For Li2CdSnS4 (Pmn2_1), the aim is a minimum direct gap of 1.924 eV, within 0.020 eV, and the biaxial strain in the (001) plane needed for it is sought through calculations with rev-vdW-DF2 in CP2K 2026.2. Before these calculations, the structures were relaxed with another method, PBEsol. Runs could be performed at 0, +1.2, +2.4 and +3.6 % and at no other settings.

Starting at +3.6 %, the value obtained is 1.674 eV.

With the first run placed at the extreme end of the range and its result too low, the search could only move in one direction. +2.4 % was therefore tried next, giving 1.796 eV.

The last two runs, joined by a straight line, point to about +1.1 %. The closest available setting, +1.2 %, gives 1.920 eV.

The result falls within the tolerance, which concluded the search.